**Finding the biaxial strain in the (001) plane that gives Sc2InN3 (C2/m) a target density**

For Sc2InN3 (C2/m), find the biaxial strain in the (001) plane that gives a density of 5.94 g/cm³, to within 0.01 g/cm³. You compute each setting with PET-OMAD-S in UPET 0.3.1. You can run the calculation only at -0.8, 0, +0.8 and +1.6 %.

Run one uses 0 % and returns 5.88 g/cm³.

The current value is too low. From physics we know that stretching a crystal usually lowers its density, so -0.8 % is the sensible next choice. It yields 5.94 g/cm³.

This lies within the tolerance, so the search stops.